## Mg4Se3S (Pm-3m): solving for the shear strain between [001] and [110] that yields a given minimum direct gap

At what shear strain between [001] and [110] does Mg4Se3S (Pm-3m) reach a minimum direct gap of 2.916 eV, to within 0.009 eV? To find out, we run G0W0@PBE calculations in VASP at several settings. The structures used here were relaxed beforehand with PBE. Only the following settings are available for runs: 0, +1.2, +2.4 and +3.6 %.

Running at 0 % first, we obtain 2.974 eV. With the first run at the end of the range already too high, every remaining candidate lies on one side. The workflow picks +1.2 % and obtains 2.916 eV. That is close enough to 2.916 eV, and the search ends after two runs.